At which share of Zn replaced by Mg does the lattice parameter a of Zn2CdO3 (Cm) come to 12.5020 Å within 0.0050 Å? This was determined from a series of PBE calculations performed with VASP. Runs are available at 0, 25, 50, 75 and 100 % and at no other settings.

At 75 %, the calculated value is 12.4061 Å. As the result lies below the target and one point alone does not show which way to proceed, we tried 25 % next, obtaining 12.5018 Å. This meets the target within the tolerance, and the search is therefore complete.